Share of Ba replaced by Cs and the distance to the site's neighbours of Ba2Ag2BiP (P-6m2)

We search for the share of Ba replaced by Cs that brings the distance to the site's neighbours of Ba2Ag2BiP (P-6m2) to 3.6300 Å within 0.0020 Å, using PET-OMAD-S in UPET. The available runs cover 0, 5.56, 12.5 and 25 % and no settings in between.

A first calculation at 25 % returns 3.9156 Å.
The search opens at the extreme end of the range, and the result there is too high. That leaves settings on one side only. We run 12.5 % next and obtain 3.6362 Å.
Progress is in the right direction but insufficient, so we push on to 0 %. This gives 3.5335 Å.
The results at 0 % and 12.5 % fall on either side of the target, so we run 5.56 % in between and obtain 3.6303 Å.
That result meets the tolerance, and the search ends after four runs.